### A search over crystals of three elements for a given band gap

The question here is which of 16 crystals of three elements has a band gap of 5.8 eV, within 0.1 eV. The band gap is calculated with LDA+U in SIESTA, one candidate at a time. The relaxation of the structures was done separately, with PBE, before these calculations. We already know the mean atomic mass of all the candidates. They are listed here:

```
candidate	mean atomic mass (u)
InCuO2 (R-3m)	53
PbTiO3 (P4mm)	61
Ni3SO6 (R3)	30
MgTiO3 (R-3)	24
Si2CO6 (C2)	18
ZrTi3O8 (C222)	30
PbTiO3 (P4/mbm)	61
TaAsO4 (Cmcm)	53
NaCrO2 (C2/m)	27
MgCd7O8 (P3m1)	59
HfTiO4 (P2_1/m)	48
VAsO4 (Cmcm)	32
TiZnO3 (Pna2_1)	32
LiCrO2 (C2/m)	23
SnSiO4 (F-43m)	35
TiNiO3 (R-3)	31
```

Among crystals of three elements, a higher mean atomic mass has mostly gone with a smaller band gap in earlier results. That helped decide which candidate to try.

The first calculation, for InCuO2, gave 0.3 eV.

The value is too low, so the next choice was LiCrO2, whose mean atomic mass is lower at 23 u. It came out at 2.5 eV.

The result lies below the target. The next candidate was Si2CO6, with a lower mean atomic mass of 18 u, and it gave 5.8 eV.

That matches the target of 5.8 eV within the tolerance, so this is the crystal I was looking for. It took three runs to find it.